### Finding the thickness of a film with (001) faces at which WSi2 (I4/mmm) reaches a given density of states near the Fermi level

The density of states near the Fermi level of WSi2 (I4/mmm) should reach 0.559 states/eV per atom, within 0.040 states/eV per atom. The thickness of a film with (001) faces needed for this is found from PBEsol calculations in VASP. All structures come from an earlier relaxation with PBE. Calculations are available only at the following settings: 3.9, 7.9, 11.8 and 15.7 Å.

The search begins at 15.7 Å, with a result of 0.399 states/eV per atom. Since the first run sat at the edge of the available settings and fell short, the next run uses 11.8 Å from the remaining side. The result is 0.531 states/eV per atom. The target of 0.559 states/eV per atom is thus met within the tolerance, and the search stops here.